The target is an elastic constant C33 of 338.77 GPa, within 10.00 GPa, and the candidates are 11 crystals that contain silicon. Calculations with PET-OMAD-S in UPET are run for one of them at a time.

Before choosing, we list the volume per atom of each candidate, which earlier calculations have already provided.

| candidate | volume per atom (Å³) |
|---|---|
| LaOs2Si2 (I4/mmm) | 17.57 |
| Si3Sn3N8 (R3) | 12.16 |
| CaSiBN (P4/nmm) | 12.49 |
| TiAgSi2 (P4/nmm) | 14.84 |
| SiSn3Pb6 (R3m) | 36.86 |
| Zr2Ta3Si2C3 (R3m) | 13.94 |
| Ta6AlSiC4 (P-6m2) | 12.85 |
| CuSiP2 (I-42d) | 17.46 |
| La2Y2Si3 (P-6m2) | 30.50 |
| Si3Ge (P3m1) | 20.59 |
| ZnSiN2 (R-3m) | 8.51 |

For crystals that contain silicon, earlier results suggest that where the volume per atom is larger, the elastic constant C33 is mostly lower. That points us toward the next candidate.

The search begins with Si3Ge, whose elastic constant C33 turns out to be 180.14 GPa. Since the value is too low, we pick a candidate with a smaller volume per atom. That is Si3Sn3N8, at 12.16 Å³, which yields 381.75 GPa. A straight line through the last two results puts the target at a volume per atom of about 13.96 Å³. Of the remaining candidates, Zr2Ta3Si2C3 comes nearest (13.94 Å³), and it gives 283.96 GPa. If we draw a straight line through the last two results, the target falls at a volume per atom of roughly 12.94 Å³. The closest candidate left is Ta6AlSiC4, at 12.85 Å³, which yields 339.20 GPa. That matches the target of 338.77 GPa, so this crystal is the one sought.